### Mean nearest-neighbour distance among crystals that contain niobium

Among 13 crystals that contain niobium, which has a mean nearest-neighbour distance of 2.14 Å, within 0.02 Å? We calculate the mean nearest-neighbour distance for one candidate after another with PET-OMAD-S in UPET. The mean atomic mass is already known for each candidate:

| candidate | structure | mean atomic mass (u) |
|---|---|---|
| Zr2TaNb2N5 | R3m | 61.9 |
| NbGa2 | P6/mmm | 77.5 |
| NbB2 | P6/mmm | 38.2 |
| Nb6B3C | Amm2 | 60.2 |
| SrTiNbSnO6 | F-43m | 44.3 |
| NbMo | R-3m | 94.4 |
| Rb2TaNbO6 | P4/mmm | 54.1 |
| NbAg3Se4 | Imm2 | 91.6 |
| NbPt | CsCl type | 144.0 |
| NbW3 | Fm-3m | 161.1 |
| Hf4NbN5 | R-3m | 87.7 |
| Ti2NbAl10W3 | P4mm | 63.1 |
| TiNbSi2Ge2 | C2 | 57.0 |

In earlier results for crystals that contain niobium, crystals with a higher mean atomic mass mostly have a larger mean nearest-neighbour distance. This rule, which applies to crystals that contain niobium, directs the search.

For TiNbSi2Ge2, the first candidate, the calculation gives 2.58 Å. The result exceeds the target. We therefore choose SrTiNbSnO6, whose mean atomic mass is lower (44.3 u), and obtain 2.14 Å. The condition is satisfied, and the search is complete after two runs.